Using VASP with SG4, we search for the biaxial strain in the (0001) plane at which the mean nearest-neighbour distance of TiZnO3 (R-3) comes to 1.9115 Å within 0.0020 Å. The calculations are limited to a fixed set of settings, namely -1.2, 0, +1.2 and +2.4 %.

The first run, at 0 %, gives 1.9018 Å. It is well established that stretching a crystal usually moves its atoms apart. With the current value too low, the sensible next choice is +1.2 %, and it yields 1.9118 Å. The result falls within the tolerance, which completes the search in two runs. Interpolated between the runs, the exact target of 1.9115 Å falls at approximately +1.16 %.